### A crystal with a target formation energy among crystals of space group C2/m that contain tungsten

Which of 16 crystals of space group C2/m that contain tungsten has a formation energy of -0.22 eV/atom, within 0.02 eV/atom? I worked through them one at a time with PET-OMAD-S calculations in UPET. I collected the volume per atom of the candidates from earlier calculations in this table:

\begin{tabular}{lr}
\hline
candidate & volume per atom (Å³) \\
\hline
WMo6 & 15.391 \\
HfTa2W2C5 & 10.875 \\
Ta4WC5 & 10.810 \\
Hf2W5N7 & 10.480 \\
WMo3N4 & 9.833 \\
W2Mo3 & 15.492 \\
Ta2WMo2 & 16.221 \\
TaWSi2Ge2 & 14.635 \\
TaAl6W & 15.173 \\
TiW3 & 15.630 \\
Mg3ZnW4N8 & 9.681 \\
W6C5 & 10.745 \\
NbW2Mo & 15.994 \\
VW3Si6Ge2 & 13.571 \\
TaW3Si8 & 13.617 \\
Ta2NbW2C5 & 10.696 \\
\hline
\end{tabular}

Among crystals of space group C2/m that contain tungsten, a larger volume per atom has mostly gone with a higher formation energy in earlier results. I relied on that when picking candidates. The first run, on Mg3ZnW4N8, gives -0.93 eV/atom. That is too low. The next candidate has a larger volume per atom. It is NbW2Mo, at 15.994 Å³, and it gives -0.04 eV/atom. The straight line through the last two points hits the target around a volume per atom of 14.717 Å³. TaWSi2Ge2 is closest among the rest, with 14.635 Å³, and gives -0.28 eV/atom. A linear estimate from the last two results gives a volume per atom of roughly 14.975 Å³, so I went with TaAl6W (15.173 Å³), the closest left, and got -0.22 eV/atom. That matches -0.22 eV/atom, so this is the crystal I was after, found in four runs.